# Adjusting the pressure to set the volume per atom of Au (fcc)

We sought the pressure at which Au (fcc) had a volume per atom of 16.84 Å³, within 0.03 Å³, and answered the question with PBEsol in GPAW. No settings other than 0, 2.5, 5 and 7.5 GPa could be used for the runs.

At 7.5 GPa, the first calculation yielded 16.63 Å³. The current result was too low. As pressure lowers the volume per atom, the setting was moved to 2.5 GPa, where the value came out at 17.05 Å³.

By a linear estimate through the last two points, the target lay at about 5.0 GPa. At 5 GPa, the nearest setting that could be used, the result was 16.83 Å³. This lay within the tolerance of the target, and the search ended there after three runs.